A search was made among 12 crystals that contain tantalum for a formation energy of −2.784 eV/atom, within 0.060 eV/atom, with each candidate calculated in turn using PBEsol in the unnamed code.

Earlier calculations had already provided the mean nearest-neighbour distance for each candidate, as shown below.

| candidate | structure | mean nearest-neighbour distance (Å) |
|---|---|---|
| TiTa3C4 | I4/mmm | 2.19 |
| Sc2TaN3O | Immm | 1.94 |
| TaBO4 | I4_1/amd | 1.57 |
| TaVB2 | P-6m2 | 2.15 |
| TaAgS3 | Cmcm | 2.47 |
| HfTaNb2N4 | P4mm | 2.19 |
| TaWMo | I4mm | 2.73 |
| TaNbC2 | P4/nmm | 2.21 |
| TaCu3SeS3 | R3m | 2.32 |
| TaVSe5 | Pm | 2.38 |
| ZrTaGe2 | R-3m | 2.63 |
| Ta2Cl | C2/m | 2.58 |

Among crystals that contain tantalum, a larger mean nearest-neighbour distance had been found mostly to go with a higher formation energy in earlier results. The search made use of this trend.

The first calculation, for TaWMo, yielded −0.149 eV/atom.

To lower the result, a candidate with a smaller mean nearest-neighbour distance was selected, namely TaBO4 (1.57 Å). It gave −2.795 eV/atom.

The value agreed with the target of −2.784 eV/atom, so this crystal was taken as the one sought.